Our aim was to tune the pressure until the mean nearest-neighbour distance of GeO2 (rutile) came within 0.0009 Å of 1.8790 Å. All runs were done in Quantum ESPRESSO with PBEsol. Only the settings 0, 3, 6, 9 and 12 GPa were possible for the runs.

We started at 0 GPa and got 1.8854 Å. Since pressure usually brings the atoms closer together and our value was too high, it made sense to try 3 GPa next. That run gave 1.8807 Å.

The direction was right but the step too short. At 9 GPa, further along, the result is 1.8715 Å. The target lies between the results at 3 GPa and 9 GPa, so we tried 6 GPa, which lies between them. It gives 1.8761 Å. Neither 3 GPa nor 6 GPa gets within the tolerance of the target, even though 1.8790 Å lies between their results and no setting lies between them. The best we have is 3 GPa at 1.8807 Å. Interpolating linearly gives an estimate of about 4.1 GPa.

Below is a table of all the runs mentioned above, kept in the order in which they were run.

```json
[
  {"pressure (GPa)": 0, "mean nearest-neighbour distance (Å)": 1.8854},
  {"pressure (GPa)": 3, "mean nearest-neighbour distance (Å)": 1.8807},
  {"pressure (GPa)": 9, "mean nearest-neighbour distance (Å)": 1.8715},
  {"pressure (GPa)": 6, "mean nearest-neighbour distance (Å)": 1.8761}
]
```